The goal is an interlayer binding energy of 0.504 J/m², to within 0.008 J/m², among 13 sheets that contain tellurium. Candidates are calculated one after another with PBE+D3(BJ) in GPAW. The layer spacing of each candidate is known from earlier calculations:

```
candidate                             form  layer spacing (Å)
ScInTe2S               parallel, S over In              9.480
SnSb2Te2Se2           parallel, Te over Te             14.345
Y2Te2Se             turned 180°, Te over Y             10.100
ScSbTe2Se             parallel, Te over Te             10.628
Bi2TeSe2           turned 180°, Se over Te              9.879
ScBiTeSe2          turned 180°, Te over Sc              9.776
MoTeS               turned 180°, S over Te              7.031
SbAsTeSe2          turned 180°, Se over Se             10.441
HfTe2        parallel, Te over a deeper Te              6.609
HfTeS            parallel, S over a hollow              6.565
Ga2TeSe      turned 180°, Se over a hollow              8.042
GaInTe2            turned 180°, Te over Ga              8.582
Bi2Te3       parallel, Te over a deeper Te             10.160
```

Guide for the choice: in earlier results for sheets that contain tellurium, the interlayer binding energy was mostly lower where the layer spacing was larger.

First run: Y2Te2Se, giving 0.365 J/m². The value falls short of the target, so the next candidate has a smaller layer spacing. HfTe2, at 6.609 Å, gives 0.501 J/m². This crystal is the one sought, and the search ends here.